# Finding the biaxial strain in the (001) plane that gives CdAs2 (I4_122) the mean nearest-neighbour distance we want

Which biaxial strain in the (001) plane gives CdAs2 (I4_122) a mean nearest-neighbour distance of 2.539 Å, to within 0.001 Å? We find out by calculating with r2SCAN in GPAW. The settings we can actually compute are -1, 0, +1 and +2 %, and that is the full list.

We start at 0 % and get 2.535 Å. Right now we are too low. Here the physics helps: stretching a crystal usually moves its atoms apart. That points us to +1 %, which gives 2.539 Å. We are within the tolerance now, so we can stop. In total it takes two runs.